### Determination of the number of layers that sets the effective hole mass of SnSe (Pnma)

Question: at which number of layers does the effective hole mass of SnSe (Pnma) reach 0.19 mₑ, within 0.01 mₑ? Calculations with LDA in SIESTA are used to answer it. Before these calculations, all structures had been relaxed with rev-vdW-DF2. For this search, runs are limited to 1, 2, 3 and 4 layers.

The first run, at 1 layer, gives 0.12 mₑ.

The first run used the outermost setting and gave a value that is too low. Only settings on one side remain, so the next run uses 2 layers. It gives 0.18 mₑ.

With this result inside the tolerance of the target, the search is complete.